### Search over the share of Er replaced by Y for a target lattice parameter a of ErNiSb (half-Heusler)

To locate the share of Er replaced by Y giving a lattice parameter a of 6.2710 Å (within 0.0004 Å) for ErNiSb (half-Heusler), a series of PBEsol calculations was run in VASP 6.6.1. The grid of settings comprised 0, 50, 75 and 100 % only.

The search began at 100 %, where the value was 6.2719 Å. The starting run was made at the end of the available range, and its value was too high. Only settings on one side were left, and 50 % was tried next. It gave 6.2664 Å. The target was bracketed by 50 % and 100 %, and a run at 75 % in between gave 6.2698 Å. The settings 75 % and 100 % are neighbours, and the target of 6.2710 Å lay between their results. Neither result fell within the tolerance, so the search ended without a match. The closest was 100 % at 6.2719 Å. A linear estimate between the two put the target near 89 %.